For Ca3SnO (Pm-3m), we are looking for the shear strain between [001] and [110] that gives a minimum optical phonon frequency of 100 cm⁻¹ within 1 cm⁻¹. Each run is a PBEsol calculation in VASP 6.6.1. Only 0, +2.25, +4.5 and +6.75 % are open to us as settings for the runs.

We started at 0 % and got 115 cm⁻¹. A value that is too high from the very end of the range narrows things down to one side. Our next run therefore used +4.5 %, and it returned 101 cm⁻¹. We are now within the tolerance of the target, so no further runs are needed. In total the search took two runs.